# Finding the biaxial strain in the (0001) plane that gives In2AsP (R3m) the wanted in-plane stress

We seek the biaxial strain in the (0001) plane at which In2AsP (R3m) attains an in-plane stress of -1.595 GPa to within 0.300 GPa, determining it through PBE calculations in VASP 6.6.1. Only the settings -2.4, -1.2, +1.2 and +2.4 % are accessible to the calculations, which restricts the comparison to these points.

The search begins at +2.4 %, where the result is 2.508 GPa. The result so far was too high, and since more stretching needs more tensile stress, the next run used +1.2 %, which gave 1.308 GPa. Linear estimation from the two most recent results places the target near -1.7 %. The closest setting on offer is -1.2 %, where the result is -1.444 GPa. The result is therefore close enough to the target, and the search concluded after three runs.